We search 8 crystals of four elements for a formation energy of -2.65 eV/atom. The tolerance is 0.10 eV/atom. Candidates are calculated one at a time with LDA in the unnamed plane-wave code. For each candidate, the mean atomic mass is already known:

| candidate | mean atomic mass (u) |
|---|---|
| NiPt2IrSi2 (R-3m) | 116.2 |
| Ga2In2As3F3 (R3) | 65.1 |
| NiCuPdSb (Pmmm) | 87.6 |
| NaLaZr2O6 (Amm2) | 44.0 |
| GaAgTeSe (I2_12_12_1) | 96.0 |
| Ge2SnPbSe4 (P4/mmm) | 98.4 |
| Hf3W3C2N4 (P321) | 97.3 |
| MnCoRhGe (F-43m) | 72.4 |

The trend holds within crystals of four elements. Earlier results link a higher mean atomic mass to a higher formation energy in most cases. So the mean atomic mass guides the choice. The first candidate is GaAgTeSe. Its formation energy comes out as -0.29 eV/atom. The result is too high. NaLaZr2O6 has a lower mean atomic mass, namely 44.0 u. It comes out at -3.47 eV/atom. Drawing a straight line through the last two results gives about 57.4 u for the mean atomic mass. Of those left, Ga2In2As3F3 (65.1 u) is nearest: -0.87 eV/atom. The search ends here without a match. From the results so far and the rule that guided the search, the wanted crystal should have a mean atomic mass between 44.0 u and 65.1 u. None of the untried candidates has a mean atomic mass in that range. The closest result was that of NaLaZr2O6, at -3.47 eV/atom.